Searching crystals of space group Pmmm that contain platinum for a target density of states near the Fermi level

Among 14 crystals of space group Pmmm that contain platinum, we look for a density of states near the Fermi level of 1.417 states/eV per atom, within 0.050 states/eV per atom. One candidate at a time, PBEsol calculations in VASP give the density of states near the Fermi level. Earlier calculations give the volume per atom for every candidate, as the following table shows.

| candidate | volume per atom (Å³) |
|---|---|
| GaCuAgPt | 14.32 |
| InCuAgPt | 15.73 |
| Zn3Pt3Si2 | 13.96 |
| FePdPt2 | 14.14 |
| Mn2NiPt | 13.20 |
| CoNiCuPt | 11.94 |
| Ni3Pd2Pt3 | 13.26 |
| Mn2Zn4FePt | 13.08 |
| Ni2PdPt | 12.72 |
| FeCoPdPt | 13.03 |
| Zn2PdPt | 13.86 |
| TiTaPtRu | 15.22 |
| Co2Ni4PdPt | 11.62 |
| AlCuAgPt | 14.18 |

Earlier results for crystals of space group Pmmm that contain platinum show that those with a larger volume per atom mostly have a lower density of states near the Fermi level. We use this to guide the choice. The first candidate is FeCoPdPt, and its density of states near the Fermi level comes out as 0.766 states/eV per atom. This is too low, so we move to a crystal with a smaller volume per atom: Co2Ni4PdPt, with 11.62 Å³. It gives 1.448 states/eV per atom. That makes this crystal the one we want, and we stop here.